The goal is the pressure at which La2LuAl3O9 (Cmmm) has a density of 7.060 g/cm³, to within 0.010 g/cm³. Each run uses PBE in VASP. The choice of setting is limited to 0, 1.5, 3 and 6 GPa.

The first setting tried is 0 GPa. It yields 6.986 g/cm³. The result is too low, and pressure raises the density. So 3 GPa is the next setting. It yields 7.091 g/cm³.

A straight line through the last two runs reaches the target near 2.1 GPa. The nearest available setting is 1.5 GPa, which gives 7.039 g/cm³. No available setting works. The results for 1.5 GPa and 3 GPa straddle the target of 7.060 g/cm³, yet neither is within the tolerance. We report 1.5 GPa, which gives 7.039 g/cm³. A linear estimate places the target at about 2.1 GPa.